### Finding the right biaxial strain in the (0001) plane for a chosen strain normal to the plane in SiC (P6_3mc)

The goal is a strain normal to the plane of 0.11 % for SiC (P6_3mc), give or take 0.02 %. The question is what biaxial strain in the (0001) plane gets there. We use PBEsol calculations in VASP to find out. Runs were possible at a fixed set of settings only. These were -1, -0.5, +0.5 and +1 %.

A first calculation at +1 % gives -0.20 %. It is known that a crystal that is stretched in a plane usually gets thinner across it. With the value too low, the search turns to -0.5 %. The result there is 0.11 %. That meets the target of 0.11 %, so the search is over.